The aim is to identify, among 10 crystals of space group P-31m, a crystal whose minimum optical phonon frequency is 117.26 cm⁻¹ within 4.00 cm⁻¹. Calculations with MACE-MPA-0 in MACE 0.3.16 are performed on one candidate at a time.

The volumes per atom of the candidates are known from previous calculations and are given below.

```
candidate,volume per atom (Å³)
HfNb5N6,11.11
Zr10AlSnPb6,22.95
Co7Ni2,10.93
CaRu2O6,13.27
Li2VF6,10.91
Zn2Al7,16.29
LiGaPb2O6,12.36
Li2ZrF6,11.83
LiAlPb2O6,11.86
AuPdSn2,22.22
```

Earlier results for crystals of space group P-31m show that those with a larger volume per atom mostly have a lower minimum optical phonon frequency, and this tendency guides the choice of candidates. The first calculation concerns Zr10AlSnPb6 and yields a minimum optical phonon frequency of 53.35 cm⁻¹. As the result is too low, Zn2Al7 is chosen next, its volume per atom of 16.29 Å³ being smaller. It produces 83.41 cm⁻¹. Since the value falls short of the target, the search turns to a crystal with a smaller volume per atom, namely CaRu2O6 (13.27 Å³). The result is 104.00 cm⁻¹. A linear estimate based on the last two calculations gives a volume per atom of approximately 11.33 Å³. The search continues with HfNb5N6, whose volume per atom of 11.11 Å³ is the nearest available, and obtains 121.02 cm⁻¹. The value lies within the tolerance of the target, and the crystal sought has been identified after four runs.